This search covers 12 crystals of space group Pmmm. The target is a maximum atomic spin moment of 2.6 μB, within 0.2 μB. We run PBE+U in VASP 6.6.1 for one candidate at a time.

The table below shows the volume per atom for each candidate. These values come from earlier calculations.

| candidate | volume per atom (Å³) |
|---|---|
| SrCaNi2O4 | 13.1 |
| Ba2LuNi3O7 | 13.4 |
| Eu3Zn10Rh | 21.5 |
| Ca2YMn3O7 | 13.4 |
| Ba3SrCr4O12 | 12.4 |
| Ba3SrV4O12 | 12.5 |
| Sr2ScMn3O7 | 13.3 |
| Eu2Al5Ag5 | 20.5 |
| Sr3Mn4CdO8 | 14.3 |
| Eu2AlPd5Si4 | 17.7 |
| Eu2Ni5Cu5 | 14.9 |
| Sr3MgNi4O8 | 13.1 |

Earlier results for crystals of space group Pmmm show a pattern. Those with a larger volume per atom mostly have a larger maximum atomic spin moment. This guides our choice. First we calculate Sr3Mn4CdO8. Its maximum atomic spin moment is 4.3 μB. The value is above the target. So the next crystal should have a smaller volume per atom. Ba3SrCr4O12 has 12.4 Å³, and it gives 2.5 μB. This is the crystal we were looking for.